Which of 16 crystals that contain sulfur has a minimum direct gap of 4.06 eV, within 0.20 eV? To find out, the minimum direct gap is calculated for one candidate at a time with LDA in GPAW. The structures used here were not relaxed with the same method but had been relaxed beforehand with PBEsol.

We already have the mean atomic mass for all candidates, and it is listed below.

| candidate | structure | mean atomic mass (u) |
|---|---|---|
| Hf2SN2 | P-3m1 | 83 |
| CsInS2 | I-42d | 78 |
| Cd5HgSeS5 | P3m1 | 83 |
| Pb3SeS2 | Immm | 127 |
| P2S5 | Fdd2 | 32 |
| Mg7CdTe2S6 | P3m1 | 46 |
| MgSO4 | Cmcm | 20 |
| ZnHgSeS | P3m1 | 94 |
| Pb3Te2S | I4/mmm | 151 |
| Nb2ZnCdS7 | C2 | 53 |
| Li2S | antifluorite | 15 |
| MgCd2S3 | P3m1 | 58 |
| Be3CdSeS3 | P3m1 | 39 |
| YInSeS | R3m | 79 |
| BiSI | Pnma | 123 |
| HfCu2HgS4 | I-42m | 79 |

In earlier results for crystals that contain sulfur, a higher mean atomic mass has mostly been accompanied by a smaller minimum direct gap. We use this trend to decide which of the candidates to examine. The search begins with Mg7CdTe2S6, which yields 0.60 eV. That result is too low, so a crystal with a lower mean atomic mass comes next: Li2S, whose mean atomic mass is 15 u. It gives 4.15 eV. Because this result meets the target of 4.06 eV within the tolerance, this crystal is the one the search was after.